For GeO2 (Fd-3m), the question is which biaxial strain in the (110) plane gives a mean nearest-neighbour distance of 1.729 Å, within 0.001 Å. Calculations with PBEsol, run in GPAW 26.7.0, are used to answer it. Calculations are available only at the following settings: -2, -1, 0, +1 and +2 %.

Run one is made at 0 %. It gives 1.735 Å. Because stretching a crystal usually moves its atoms apart, a result that is too high tells us which side to search on. The next run uses -2 % and gives 1.724 Å.

Drawing a straight line through the last two points gives about -1.1 % for the target. The nearest setting we can use is -1 %. It gives 1.729 Å. That result is close enough to the target of 1.729 Å, and no further runs are needed.